## A chosen mean nearest-neighbour distance for Al2AsP (P3m1), reached by varying the strain along [0001] under uniaxial stress

The target for Al2AsP (P3m1) is a mean nearest-neighbour distance of 2.388 Å, within 0.001 Å. The setting to find is the strain along [0001] under uniaxial stress, and PBEsol calculations in VASP are used for it. The choice is limited to -3, -2, -1 and 0 %. Settings in between can't be run.

At 0 %, the result is 2.395 Å. The value so far is too high. Since stretching a crystal usually moves its atoms apart, the next setting to try is −2 %. It gives 2.382 Å. Drawing a straight line through the last two results gives roughly −1.1 %. The nearest setting we can use is −1 %, and it gives 2.388 Å. That matches 2.388 Å within the tolerance, so no more runs are needed.